# Finding a crystal with a wanted ionisation energy among films with (110) faces that contain nitrogen

The task is to find which of 8 films with (110) faces that contain nitrogen comes to an ionisation energy of 4.41 eV, allowing 0.04 eV. The candidates are calculated with PBEsol in SIESTA 5.4.2, one at a time.

The following table shows the band gap of the candidates, which is known from earlier calculations.

| candidate | crystal structure | film | band gap (eV) |
|---|---|---|---|
| Sc2In3N5(110) | – | 8 Å, Sc at the surface | 0.00 |
| Sc4InN5(110) | I4/mmm | 9.0 Å | 0.79 |
| ScN(110) | rock salt | 9.6 Å | 0.32 |
| Li2Zn3InN3(110) | – | 10 Å, In at the surface | 1.08 |
| ScAlN2(110) | P4/mmm | 8.6 Å | 1.25 |
| Sc2GaN3(110) | I4/mmm | 8.8 Å | 1.04 |
| MgSiN2(110) | I-42d | 8.1 Å | 2.57 |
| LiZnN(110) | – | 10 Å, Li at the surface | 0.69 |

The choice of candidates was guided by a trend seen in earlier results for films with (110) faces that contain nitrogen: those with a larger band gap mostly have a higher ionisation energy.

The first candidate is ScN(110), and its ionisation energy comes out as 3.01 eV. Since the result is below the target, a crystal with a larger band gap is chosen next. This is ScAlN2(110), whose band gap is 1.25 eV, and it gives 3.54 eV. The value is too low. The next choice is therefore MgSiN2(110), which has a larger band gap of 2.57 eV, and its result is 5.21 eV. Taking the results so far together with the rule that guided the search, the crystal we were looking for should have a band gap between 1.25 eV and 2.57 eV. None of the remaining candidates falls in that range, so the search ends here without a match. The closest result was that of MgSiN2(110), at 5.21 eV.